Aim: find the share of Si replaced by Ge at which WSi2 (I4/mmm) has a shear modulus of 152.19 GPa, within 2.00 GPa. Method: PET-OMAD-S, run in UPET 0.3.1. Calculations are limited to 0, 25, 50, 75 and 100 %.

First run at 25 %: the result is 161.42 GPa. Too high. The direction is not yet known, so a second run is made at 0 %. It gives 169.01 GPa. A straight line through the two latest points meets the target at roughly 55 %. Next is 50 %, the nearest available, giving 153.20 GPa. That is within the tolerance, so the search ends here.